The question is which of 15 crystals that contain lead has a volume per atom of 36.57 Å³, to within 1.00 Å³. We answer it with WC calculations in SIESTA 5.4.2, one candidate at a time.

The following table gives the mean atomic mass of each candidate, available before the search.

\begin{tabular}{lr}
\hline
candidate & mean atomic mass (u) \\
\hline
BaPbCl6 (R-3m) & 69.65 \\
Li6PbO5 (I4mm) & 27.40 \\
ZrTi2Pb3O9 (Pmm2) & 63.50 \\
SnPbO3 (R3m) & 74.78 \\
Zn3Pb3Se4S2 (P4mm) & 99.81 \\
PbZrO3 (P4mm) & 69.28 \\
Hg3PbTe4 (P-43m) & 164.92 \\
SnPbTeS (R3m) & 121.39 \\
TaRuGePbO6 (F-43m) & 65.78 \\
PbO2 (Pa-3) & 79.73 \\
Sn3PbTe4 (Pm-3m) & 134.22 \\
Ca2Pb (antifluorite) & 95.79 \\
Pb3Te2Se (I4/mmm) & 159.30 \\
Zr2TiPb3O9 (Pm) & 66.39 \\
PbTe (P6\_3/mmc) & 167.40 \\
\hline
\end{tabular}

For crystals that contain lead, earlier results link a higher mean atomic mass to a larger volume per atom in most cases, which directs the search.

1. We start with PbTe, whose volume per atom comes out at 41.90 Å³.
2. To bring the value down, we select Sn3PbTe4, whose mean atomic mass of 134.22 u is lower, and obtain 32.15 Å³.
3. The straight line through the last two results meets the target at a mean atomic mass of about 149.26 u, so Pb3Te2Se, with 159.30 u, comes next. It gives 32.39 Å³.
4. The value falls short of the target, and we choose Hg3PbTe4, whose mean atomic mass is higher at 164.92 u. It gives 36.63 Å³.

With this result, the search finds the crystal that matches the target of 36.57 Å³.